Using LDA in ABINIT 10.8.3, we went through 8 crystals of space group Cmmm one candidate at a time, looking for one with a minimum direct gap of 0.54 eV, within 0.06 eV. The geometries used throughout were relaxed beforehand with PBE, a different method from the one used for the properties.

For guidance we list the known mean atomic mass of each candidate:

```
candidate,mean atomic mass (u)
Sc3InN4,38.21
TiSiO4,23.32
GeSnO4,42.56
Mg3GeO4,26.19
ZrSiO4,30.55
Mg3ZnO4,25.29
Mg3SnO4,31.95
TiGeO4,30.75
```

We are guided by earlier results for crystals of space group Cmmm, in which a higher mean atomic mass mostly came with a smaller minimum direct gap. We begin with Mg3GeO4, whose minimum direct gap comes out at 2.28 eV. The result exceeds the target, which points to a higher mean atomic mass. We therefore take GeSnO4 (42.56 u) and obtain 0.51 eV. This is within the tolerance of the target value, so this crystal is the one we were looking for, found after two runs.